We search 8 crystals of space group I-42m for a band gap of 0.937 eV, within 0.100 eV, running PBE+D3(BJ) in the unnamed code for one candidate at a time.

From earlier calculations, the volume per atom of each candidate is already known:

```
candidate  volume per atom (Å³)
Ge3SnS8                   22.87
ZrHf3O8                   11.21
Zn3CdSe4                  22.23
MgBe3O4                    7.94
ZnCd3Se4                  23.44
ZrSn3O8                   11.61
GeSn3S8                   24.61
ZrHf2SnO8                 11.37
```

We choose candidates with one rule in mind: in earlier results for crystals of space group I-42m, those with a larger volume per atom mostly had a smaller band gap.

The calculation for ZnCd3Se4, our first candidate, gives a band gap of 0.689 eV. The result is below the target, which points to a crystal with a smaller volume per atom. For Ge3SnS8, with a volume per atom of 22.87 Å³, the value obtained is 0.938 eV. This crystal meets the target, and the search ends after two runs.